Using UPET with PET-MAD-S 1.6+D3(BJ), we search for the strain along [001] under uniaxial stress at which NaH4C3N3O4 (P-1) has a volume per atom of 9.504 Å³, to within 0.005 Å³. Runs can be done at -2, -1, 0, +1 and +2 %, but not at any setting in between or beyond.

We start at 0 % and get 9.537 Å³. So far the value is too high. Since stretching a crystal usually gives it more volume, the next setting to try is -2 %, which gives 9.501 Å³. That meets the target of 9.504 Å³. The search is complete after two runs. Interpolation between the runs places exactly 9.504 Å³ at about -1.83 %.